The aim is to find the strain along [110] under uniaxial stress at which the minimum direct gap of SiO2 (P2_13) reaches 5.690 eV, within 0.009 eV. Calculations with PBEsol in GPAW are used to answer this. Because the runs were restricted to -2.4, -1.2, 0, +1.2 and +2.4 %, intermediate settings are not considered here.

The first run, at 0 %, gives 5.709 eV. Too high a value after one run leaves the direction open, so +1.2 % is tried next and gives 5.664 eV. The target 5.690 eV falls between the results for 0 % and +1.2 %, which are adjacent settings. Both miss the tolerance. Closest: 0 %, at 5.709 eV. A straight line between the two results crosses the target near +0.5 %.